Setting the density of W4Te7Se (Pm) through the choice of biaxial strain in the (001) plane

For W4Te7Se (Pm), the biaxial strain in the (001) plane giving a density of 9.86 g/cm³ within 0.03 g/cm³ is located with PBE+D3(BJ) calculations in VASP. The accessible settings are limited to -3, -1.5, 0, +1.5 and +3 %.

We start at 0 %, which gives 9.78 g/cm³.

The value so far is too low. Since stretching a crystal usually lowers its density, the next setting is -1.5 %, which gives 9.87 g/cm³.

This is within tolerance of the target, and the search ends.

Interpolation between the runs places exactly 9.86 g/cm³ at about -1.33 %.